The aim here is to find the biaxial strain in the (10-10) plane that gives Al2O3 (R-3c) a band gap of 5.943 eV within 0.010 eV. All calculations were done with PBE in VASP. Only -2.4, -1.6, -0.8 and 0 % can be used as settings.

Starting at -1.6 %, I obtain 6.013 eV. Because the result is too high and a single point gives no direction, the next run was at 0 %. It yields 5.853 eV. A straight line through the last two runs reaches the target at about -0.90 %. The nearest available setting is -0.8 %, which gives 5.939 eV. This is within the tolerance of the target, so I stopped the search here.